The question here is which share of Sn replaced by Ca brings the transverse speed of sound of SnSe (rock salt) to 3.10 km/s, with a tolerance of 0.04 km/s. The runs were done with r2SCAN in VASP. Runs are possible only at the following settings: 0, 25, 50, 75 and 100 %.

Starting at 75 %, we get 2.74 km/s. The value is below the target. Since one run gives no direction, we try 25 % next, which gives 2.35 km/s. Since the last step went the wrong way, we try 100 % on the opposite side. It gives 3.10 km/s. That is close enough to the target of 3.10 km/s, and the search stops.